## The isotropic strain at which HfN (rock salt) reaches a chosen shortest interatomic distance

For HfN (rock salt), the shortest interatomic distance is to be brought to 2.272 Å, within 0.003 Å, by choosing the isotropic strain. Calculations with PBE in the unnamed code at different settings settle the question. Calculations are available only at -5.99, 0, +0.33 and +0.9 %, so the answer has to be chosen from among these settings.

Starting at +0.9 %, the result is 2.295 Å. The result up to now is too high. It is known that stretching the lattice lengthens the bonds, so the setting should be changed in that sense, and we therefore try +0.33 %, obtaining 2.282 Å. Taking the last two runs as points on a straight line puts the target at roughly -0.11 %. Running at 0 %, as near to that as the settings allow, gives 2.274 Å. The search is finished after three runs, since 2.274 Å at 0 % meets the target of 2.272 Å.